Here's the question. At what strain along [100] under uniaxial stress does the volume per atom of MgZnCu (Imma) reach 14.29 Å³, within 0.01 Å³? We answer it with LDA calculations in Quantum ESPRESSO. The choices are 0, +1.2, +2.4 and +3.6 %. Those are the only settings we can run.

Start with +1.2 %. It comes out at 14.13 Å³. So far the value is too low. We know that stretching a crystal usually gives it more volume. So the next setting is +2.4 %. It gives 14.21 Å³. The straight line through the last two results reaches the target near +3.6 %. So next is +3.6 %, the closest we have. That gives 14.29 Å³. This one is within the tolerance. So we are finished. It took three runs.